This search asks which of 8 crystals that contain titanium reaches an elastic constant C11 of 456.25 GPa, within 10.00 GPa. We use PET-OMat-S in UPET 0.3.1 and calculate one candidate at a time. We begin with what earlier calculations tell us: the formation energy of every candidate, shown in the table below.

```
candidate            formation energy (eV/atom)
Ti2AlRu (P4/mmm)                          -0.50
Ti3Ta3SiGe2 (P-62m)                       -0.55
Ti6GaPb (P-6m2)                           -0.17
Ti2CrMo5N8 (P3m1)                         -0.74
HfTiGe (R3m)                              -0.14
ZrTi2WC4 (R-3m)                           -0.65
Ti3Co3Si2Ge (P-6)                         -0.73
TiCu2Au (P4/mmm)                          -0.11
```

Among crystals that contain titanium, earlier results show that the elastic constant C11 is mostly lower when the formation energy is higher. This guided which candidate we tried. Our first choice is Ti6GaPb, with a calculated elastic constant C11 of 153.71 GPa. That is too low. The next candidate should have a lower formation energy, so we choose ZrTi2WC4, with -0.65 eV/atom, and obtain 496.85 GPa. If the result changes linearly with the formation energy through the last two points, the target lies at about -0.59 eV/atom. We therefore take Ti3Ta3SiGe2, whose formation energy of -0.55 eV/atom is the closest left, and get 288.11 GPa. At this point the search comes to an end. The rule and the results so far call for a formation energy between -0.65 eV/atom and -0.55 eV/atom, but every candidate still untried lies outside that range. The closest value obtained was 496.85 GPa, for ZrTi2WC4.